Search among 11 elemental crystals for an elastic constant C44 of 41.1 GPa within 3.0 GPa, calculating one candidate at a time with r2SCAN in VASP 6.6.1.

The table gives the volume per atom of each candidate, taken from earlier calculations.

```
candidate  structure  volume per atom (Å³)
Cu               bcc                 11.51
Si           diamond                 20.12
Si          I4_1/amd                 15.21
Pb           diamond                 41.92
Co               hcp                 10.58
Sn          I4_1/amd                 27.50
Te            P3_221                 36.14
Sc               bcc                 25.13
Pm               fcc                 34.54
Si             Pm-3m                 16.04
Te            P3_121                 36.11
```

The choice is guided by earlier results for elemental crystals: where the volume per atom is larger, the elastic constant C44 is mostly lower.

1. The first candidate, Si (Pm-3m), gives 16.4 GPa.
2. That is too low, so the next candidate has a smaller volume per atom: Cu, with 11.51 Å³. It gives 112.7 GPa.
3. The last two results, joined by a straight line, reach the target at a volume per atom of approximately 14.88 Å³. The next candidate is therefore Si (I4_1/amd) (15.21 Å³), giving 67.2 GPa.

The search ended without a match after three runs. From the results so far and the search rule, the wanted crystal should have a volume per atom between 15.21 Å³ and 16.04 Å³, but no untried candidate falls in that range. The closest result was that of Si (Pm-3m), at 16.4 GPa.